# Search among crystals of space group I-4 that contain oxygen for a crystal with a prescribed band gap

The aim was to identify, among 8 crystals of space group I-4 that contain oxygen, a crystal whose band gap equals 2.62 eV to within 0.20 eV. Calculations at the AM05 level were run with VASP 6.6.1 for one candidate at a time. Prior to these calculations, the structures were relaxed with PBE.

The mean atomic mass, already known for each candidate, is listed in the following table.

| candidate | mean atomic mass (u) |
|---|---|
| ZrHfSiGeO8 | 41.54 |
| TaOsSb2O8 | 61.89 |
| YNbSi2O8 | 30.50 |
| SrCaZrTiO6 | 36.28 |
| Hf2SiGeO8 | 48.81 |
| TaMoSb2O8 | 54.03 |
| TaReSb2O8 | 61.56 |
| Zr2SiGeO8 | 34.26 |

Among crystals of space group I-4 that contain oxygen, a higher mean atomic mass has mostly been found together with a smaller band gap in earlier results. The choice of the next candidate is guided by this. A first calculation for TaMoSb2O8 gave 0.00 eV. The value falls short of the target. Accordingly, SrCaZrTiO6, whose mean atomic mass is lower at 36.28 u, was calculated next and yielded 2.72 eV. This crystal meets the tolerance and is recorded as the result of the search, which required two runs.